To find a crystal among 11 crystals of space group Pm whose band gap equals 2.273 eV within 0.090 eV, we calculated the band gap candidate by candidate using PBEsol in Quantum ESPRESSO. For each candidate, the formation energy obtained in earlier calculations is given in the table below.

```
candidate     formation energy (eV/atom)
TiWSi2                            −0.458
ZrSi5N8                           −1.174
Sc2GaBN4                          −1.166
FeCo2NiB4                         −0.430
ScAl3B4N8                         −1.083
Co6NiRh                            0.047
Ga2InBP4                          −0.166
Ti2NiWSi4                         −0.473
Li4Cd2GeSnS8                      −0.871
MnFe3NiPd                          0.108
ScAl3In4N8                        −0.713
```

For crystals of space group Pm, a higher formation energy has mostly been found alongside a smaller band gap in earlier results, which informed the order in which candidates were examined.

The search started with Ga2InBP4, whose band gap comes out as 0.298 eV. This is below the target, so we turned to a crystal with a lower formation energy, namely ScAl3B4N8 (−1.083 eV/atom), which gives 2.261 eV. Its value matches the target of 2.273 eV within the tolerance, so this is the crystal that was sought.